For Si (Ia-3), the aim is a density of 2.597 g/cm³ within 0.200 g/cm³, reached by varying the share of Si replaced by Ge. The runs use Tersoff in LAMMPS 22 Jul 2025. Runs can be carried out at 0, 25, 62.5, 87.5 and 100 %, and at no other setting.

At 100 %, the initial run gives 5.748 g/cm³. The value from the first run, made at the end of the available range, is too high. The search accordingly moves to the settings that remain on one side, beginning with 62.5 %, which gives 4.659 g/cm³. The last step moved in the right direction but not far enough, so the next run is made at 25 %. It gives 3.436 g/cm³. The value moved toward the target without reaching it, and the search continues further at 0 %, which gives 2.544 g/cm³. With the result inside the tolerance, the search is complete after four runs.